**Progress on a search of crystals that contain cobalt by net spin moment per atom**

This search covers 12 crystals that contain cobalt. The aim is a net spin moment per atom of 0.518 μB, with a tolerance of 0.040 μB, and the net spin moment per atom is computed with BLYP in Quantum ESPRESSO for one candidate at a time. The crystal structures were relaxed beforehand with PBEsol, a different method from the one used for these values. Previous calculations supply the density of states near the Fermi level of each candidate. They are summarised in the following table.

\begin{tabular}{lr}
\hline
candidate & DOS within 0.2 eV of the Fermi level (states/eV per atom) \\
\hline
Co3Cu (P-6m2) & 0.96 \\
Mg2Fe3Co3C2 (P4mm) & 0.68 \\
CoRu (R-3m) & 1.33 \\
CoRu (CsCl type) & 1.76 \\
Fe3CoB4 (Pm) & 0.70 \\
GaCo3Ge2 (P6/mmm) & 0.86 \\
ScMnCo (Imma) & 0.91 \\
CoNiBi2O6 (P4mm) & 0.39 \\
Al2CoNi (P4/mmm) & 0.57 \\
Al3CoNiRh (P4mm) & 0.45 \\
CoNiSb2O6 (P4mm) & 0.42 \\
FeCo (CsCl type) & 0.74 \\
\hline
\end{tabular}

We let earlier results guide the search. For crystals that contain cobalt, those with a higher density of states near the Fermi level have mostly shown a larger net spin moment per atom.

1. Our first calculation was for Al3CoNiRh. Its net spin moment per atom is 0.073 μB.
2. This falls short of the target. A candidate with a higher density of states near the Fermi level is needed, and FeCo, with a density of states near the Fermi level of 0.74 states/eV per atom, gives 2.227 μB.
3. The last two results define a straight line that reaches the target at a density of states near the Fermi level of about 0.51 states/eV per atom. Among those left, Al2CoNi is closest (0.57 states/eV per atom), and its result is 0.126 μB.
4. From a linear estimate through the last two points, the target corresponds to a density of states near the Fermi level near 0.60 states/eV per atom. The closest candidate left is Mg2Fe3Co3C2, at 0.68 states/eV per atom, which yields 0.509 μB.

That matches the target of 0.518 μB within the tolerance, and the search ends after four runs.